Calculations with PBEsol, carried out in VASP, are used to find the share of B replaced by Al that brings the density of BN (wurtzite) to 3.494 g/cm³, within 0.010 g/cm³. Calculations are available only at the following settings: 0, 25, 50, 75 and 100 %.

The search begins at 75 %, with a result of 3.297 g/cm³. Since one run cannot show the direction, a second is made at 100 % after this low value. It returns 3.253 g/cm³. The direction was wrong. At 50 %, on the other side, the result is 3.372 g/cm³. A further step in the same direction, to 25 %, returns 3.418 g/cm³. Moving further in the same direction, to 0 %, gives 3.501 g/cm³. Here the result is close enough to 3.494 g/cm³ to fall within the tolerance, which ends the search.